To locate the biaxial strain in the (0001) plane at which KNbO3 (R3m) attains a volume per atom of 12.97 Å³ within 0.03 Å³, we performed PBEsol calculations in SIESTA 5.4.2 at several settings. Only the settings -1, 0, +1 and +2 % are admissible in the runs, which means that the search proceeds over these values alone.

The search opens with a run at 0 %, which gives 12.79 Å³.

As the current result is too low and stretching a crystal usually gives it more volume, the search continues on the side this indicates, with +2 %. That run gives 13.15 Å³.

The linear estimate from the last two runs places the target at roughly +1.0 %, so the next run is made at +1 %, the nearest setting available. It gives 12.96 Å³.

With this value inside the tolerance, the search is complete after three runs.